Which biaxial strain in the (0001) plane gives the wanted mean nearest-neighbour distance for HfTi2CN2 (P3m1)

Target: a mean nearest-neighbour distance of 2.1967 Å for HfTi2CN2 (P3m1), within 0.0020 Å. The setting to vary is the biaxial strain in the (0001) plane. All runs use RPBE in Quantum ESPRESSO. Only -1.2, 0, +1.2 and +2.4 % can be used. Other settings are not available for runs.

The first run is at 0 %. It gives 2.1828 Å. The value so far is too low. It is known that stretching a crystal usually moves its atoms apart. The next setting is therefore +1.2 %. It gives 2.1965 Å. This lies within the tolerance. The search took two runs.